We want to know at which biaxial strain in the (110) plane the strain normal to the plane of HfC (rock salt) comes to −0.20 %, allowing a deviation of 0.05 %. Calculations with r2SCAN in the unnamed plane-wave code give the answer. The set of allowed settings is limited to -1, -0.5, +0.5 and +1 %.

The first run, at +1 %, gives −0.44 %. We know that a crystal that is stretched in a plane usually gets thinner across it. With the current value too low, this points to −0.5 % as the next setting, which gives 0.23 %.

If we draw a straight line through the last two results, it meets the target at roughly +0.46 %. We use the closest setting, +0.5 %, and obtain −0.22 %. This is within the tolerance. The search ends at +0.5 %, with a value of −0.22 %.